Which of the 9 crystals that contain gallium has a band gap of 0.24 eV, within 0.05 eV? We calculate the band gap of one candidate after another with r2SCAN+D3(BJ) in GPAW. The calculations use crystal structures that had already been relaxed with another method, PBE+D3(BJ). The following list gives the known mean atomic mass for all candidates.

```
candidate   structure  mean atomic mass (u)
Ga3Se3N         P-62m                    66
Ga2TeS          P-6m2                    75
GaIn5Se5S        P3m1                    89
GaTe         P6_3/mmc                    99
GaS          P6_3/mmc                    51
GaInS2         P6_3mc                    62
GaSe         P6_3/mmc                    74
GaIn3TeSe3       P3m1                    97
GaCuCl4          C2/m                    46
```

To decide which candidate to try, we rely on earlier results for crystals that contain gallium, in which those with a higher mean atomic mass mostly have a smaller band gap.

The first candidate is GaSe, whose band gap comes out at 1.33 eV. The value is too high. A higher mean atomic mass should help, so we take GaTe, whose mean atomic mass is 99 u, and obtain 0.26 eV. This crystal satisfies the target of 0.24 eV, which ends the search.